At which share of S replaced by Te does Li2S (antifluorite) reach a mean nearest-neighbour distance of 2.75 Å, within 0.03 Å? We settle this with PBEsol calculations done in SIESTA. We can run the calculation at 0, 25, 75 and 100 %, but not at settings between these values.

Our first calculation was done at 75 %. It gives 2.64 Å.

The value is below the target. With only one point we cannot yet see the direction, so the next run was at 25 %, giving 2.54 Å.

The value moved the wrong way, so the next setting is 100 %, on the other side, with a result of 2.81 Å.

The target of 2.75 Å lies between the results for 75 % and 100 %, which are neighbouring settings, but neither result falls within the tolerance. The closest is 100 %, at 2.81 Å. A straight line between the two results reaches the target at about 91 %.